**Screening crystals of three elements for a chosen longitudinal speed of sound**

The task is to find, among 12 crystals of three elements, a crystal with a longitudinal speed of sound of 7.1 km/s, give or take 0.2 km/s. We compute the candidates one by one with PET-MAD-S 1.6 in UPET.

Earlier calculations provide the following values of mean nearest-neighbour distance for the candidates.

| candidate | structure | mean nearest-neighbour distance (Å) |
|---|---|---|
| ZnSn2Te3 | P-3m1 | 3.0398 |
| Mo3Si5C8 | P3m1 | 1.9128 |
| YTaC2 | R-3m | 2.3216 |
| V6CN5 | P2/m | 2.0206 |
| ZrHfN2 | R3m | 2.1166 |
| Rb2ClF | P4/mmm | 3.1228 |
| Ba7CaPb16 | Pm | 3.2643 |
| TaNbGe4 | F222 | 2.6378 |
| In3SbAs2 | P2/m | 2.8672 |
| Th3YN4 | Pm-3m | 2.5416 |
| WS2O | P6/mmm | 2.1186 |
| ZrTaB2 | R-3m | 2.3498 |

In crystals of three elements, a lower longitudinal speed of sound mostly goes with a larger mean nearest-neighbour distance, according to earlier results. This guides the search.

1. The first candidate is ZrHfN2. Its longitudinal speed of sound comes out as 5.7 km/s.
2. Below target. Mo3Si5C8 has a smaller mean nearest-neighbour distance, 1.9128 Å, and gives 8.6 km/s.
3. Fitting a straight line to the last two results points to about 2.0182 Å in mean nearest-neighbour distance. Among those left, V6CN5 is nearest with 2.0206 Å. Its result is 8.4 km/s.

Summary: no hit. Expected mean nearest-neighbour distance: between 2.0206 Å and 2.1166 Å, based on the results and the search rule. Untried candidates in that range: none. Closest result: V6CN5, with 8.4 km/s.